### SiGe2SnO8 (Immm): determination of the biaxial strain in the (010) plane required for a specified mean nearest-neighbour distance

This memo sets out a search for the biaxial strain in the (010) plane giving SiGe2SnO8 (Immm) a mean nearest-neighbour distance of 1.842 Å within 0.001 Å, using PBEsol calculations in VASP 6.6.1. For this study, calculations are possible at -2.4, -1.6, -0.8 and 0 % and at no other setting.

The first run, at 0 %, gives 1.851 Å. The value so far is too high. Since stretching a crystal usually moves its atoms apart, the next setting is −1.6 %, on the side this indicates. It gives 1.833 Å. A straight line through the last two runs reaches the target at about −0.80 %. The nearest available setting is −0.8 %, which gives 1.842 Å. That lies within tolerance, and no further runs are needed.

A complete record of the runs, in order of execution, is given in the table below.

```
strain (%)  mean nearest-neighbour distance (Å)
0                                         1.851
−1.6                                      1.833
−0.8                                      1.842
```